This search looked for the pressure at which NaCNO (R3m) had a band gap of 5.239 eV, within 0.010 eV. All runs used r2SCAN in GPAW 26.7.0. Runs were limited to 0, 2.5, 5, 7.5 and 10 GPa, and the answer was sought among these settings only.

The search began with a run at 0 GPa and a result of 5.009 eV. The first result, obtained at the end of the available range, was too low. Only one direction was left to search, and 5 GPa was tried next. It gave 5.177 eV. Drawing a straight line through the last two results gave about 6.8 GPa for the target. The run at 7.5 GPa, the nearest possible setting, gave 5.233 eV. This was within the tolerance, and the search ended there.